Selecting from films with (010) faces by maximum atomic spin moment

Our task is to find, among 14 films with (010) faces, a crystal whose maximum atomic spin moment is 2.81 μB, within 0.10 μB. Each candidate is calculated in turn with PBE, using the unnamed plane-wave code.

For each candidate, the table lists the mean nearest-neighbour distance from earlier calculations.

```
candidate         crystal structure                     film  mean nearest-neighbour distance (Å)
La2NiSnO6(010)               P2_1/c                    5.8 Å                                2.080
Fe6CoCu(010)                      –   8 Å, Cu at the surface                                2.434
GdScSi2(010)                   Amm2                    8.3 Å                                2.639
VFeB2(010)                     Amm2                    9.0 Å                                1.952
Co5NiRu(010)                     Cm                    5.1 Å                                2.392
Fe3CoNiPt(010)                 Amm2                    3.7 Å                                2.459
Mg3Zn4Cu2O9(010)                  –  15 Å, Cu at the surface                                1.950
Li2VO3(010)                      Cc                   12.7 Å                                1.865
Mg3Zn4Co2O9(010)                  –  15 Å, Co at the surface                                1.946
Fe3Co(010)                        –   8 Å, Co at the surface                                2.427
Na2CoRuO4(010)                 C2/m                    4.5 Å                                2.031
FeCoB2(010)                  P2_1/m                    6.0 Å                                1.924
MnCuAs(010)                    Pnma                    5.5 Å                                2.433
TiVO4(010)                     Cmmm                    6.6 Å                                1.845
```

Earlier results for films with (010) faces show that those with a larger mean nearest-neighbour distance mostly have a larger maximum atomic spin moment. We use this to guide the choice. Starting with Li2VO3(010), we obtain 1.10 μB. Too low, then, and so the next candidate should have a larger mean nearest-neighbour distance. We take La2NiSnO6(010) (2.080 Å) and find 1.46 μB. The value lies below the target. Moving to a larger mean nearest-neighbour distance, we calculate Co5NiRu(010), whose mean nearest-neighbour distance is 2.392 Å, and get 1.92 μB. This is too low, so we turn to a crystal with a larger mean nearest-neighbour distance: Fe3CoNiPt(010), whose mean nearest-neighbour distance is 2.459 Å. It gives 3.00 μB. The last two results, joined by a straight line, reach the target at a mean nearest-neighbour distance of roughly 2.447 Å. Fe6CoCu(010), with 2.434 Å, is the nearest candidate left, and its result is 2.73 μB. That is close enough to the target of 2.81 μB, so this crystal is our answer.